This section locates, by PET-OMAD-S calculations in UPET, the biaxial strain in the (010) plane for which the volume per atom of Ti3Al6CuPt2 (Imm2) equals 14.953 Å³ within 0.020 Å³. Calculations are available only at 0, +1, +2 and +3 %.

A first run at 0 % returns 14.822 Å³. It is known that stretching a crystal usually gives it more volume. As the result was too low, the search moved to +2 % and obtained 15.110 Å³. A straight line through the last two runs reaches the target at about +0.9 %. The nearest available setting, +1 %, gives 14.964 Å³. This value falls within the tolerance, and no further runs are needed.